For Sr2HfO4 (I4/mmm), which biaxial strain in the (100) plane brings the strain normal to the plane to 0.428 %? We accept a result within 0.080 %. Calculations are done with MACE-MPA-0, using MACE. The setting is limited to a fixed set. It can take -1.6, -0.8, +0.8 and +1.6 %, and nothing in between.

The search begins at −1.6 %, where the value is 0.812 %. We try −0.8 % next, because the value is too high and a crystal that is stretched in a plane usually gets thinner across it. The run gives 0.393 %. This is within the tolerance. The search ends after two runs. An exact value of 0.428 % would need about −0.867 %, by interpolation between the runs.